Which of 12 crystals of four elements reaches a formation energy of −0.67 eV/atom, to within 0.07 eV/atom? Candidates are calculated in turn with PBE in Quantum ESPRESSO 7.5. Earlier calculations provide the mean nearest-neighbour distance of all candidates, as summarized below.

```
candidate          mean nearest-neighbour distance (Å)
Ru2Mo2P3C (P3m1)                                2.3416
ZrTiCS (R3m)                                    2.3170
CrFeNiPt (P4mm)                                 2.5507
ZrHf2MoC4 (C2/m)                                2.2624
Zr3SiGe2O12 (P2)                                1.7784
Ga3SbAsP (P3m1)                                 2.4679
BaSrCu2O4 (Amm2)                                2.0675
ScGaCu2O4 (P312)                                1.9096
CoNiCuIr (Pmm2)                                 2.5459
Zr6PC2N (R3)                                    2.3226
Zr3HfC3N (Amm2)                                 2.3259
MgZn2Cd3O6 (P3m1)                               2.0601
```

Within crystals of four elements, those with a larger mean nearest-neighbour distance have mostly shown a higher formation energy in earlier results, and the selection follows this rule.

For MgZn2Cd3O6, the first candidate, the result is −1.36 eV/atom. This is too low, so a crystal with a larger mean nearest-neighbour distance is next: ZrHf2MoC4, with 2.2624 Å. It gives −0.72 eV/atom. This is the crystal that matches −0.67 eV/atom, found after two runs.